# Candidates from crystals of space group P4/mmm that contain silver with a target Young's modulus

The aim is to find, among 10 crystals of space group P4/mmm that contain silver, one with a Young's modulus of 54.89 GPa, within 10.00 GPa. Candidates are calculated one by one with PBEsol in GPAW 26.7.0.

From earlier calculations, the formation energy values are as follows.

```
candidate  formation energy (eV/atom)
KAgCl2                          -1.13
Al3Ag                           -0.04
RbAgCl2                         -1.04
AgRu3                            0.36
Ag3Au                           -0.03
AgRh3                            0.13
NaAgCl2                         -1.14
Al2CoAg                         -0.35
LiLaAg2                         -0.10
InCuAg2                          0.00
```

The choice follows a trend seen in earlier results for crystals of space group P4/mmm that contain silver: where the formation energy is higher, the Young's modulus is mostly higher.

The first candidate is InCuAg2, with a calculated Young's modulus of 73.60 GPa. The value is above the target, so LiLaAg2 comes next. Its formation energy, -0.10 eV/atom, is lower, and its result is 48.10 GPa. This crystal meets the criterion, so no further candidates are checked.